### A search over the biaxial strain in the plane normal to [001] for a desired pressure in Ti (hcp)

The aim is to determine the biaxial strain in the plane normal to [001] at which the pressure of Ti (hcp) reaches -3.2 GPa to within 0.2 GPa. The question is addressed through calculations with r2SCAN in the unnamed plane-wave code. Runs were possible at +0.5, +1, +1.5, +2, +2.5 and +3 % only, and the discussion below is confined to these settings.

Beginning at +1 %, the first run returns -1.4 GPa. At +2 %, the calculation gives -2.7 GPa. This setting was selected because the preceding value was too high and because stretching a crystal lowers the pressure in it. Linear estimation from the two latest runs suggests a setting of about +2.38 %. The nearest available choice, +2.5 %, is calculated next and yields -3.3 GPa. As this value is within the tolerance of the target, the search is concluded, having required three runs in total.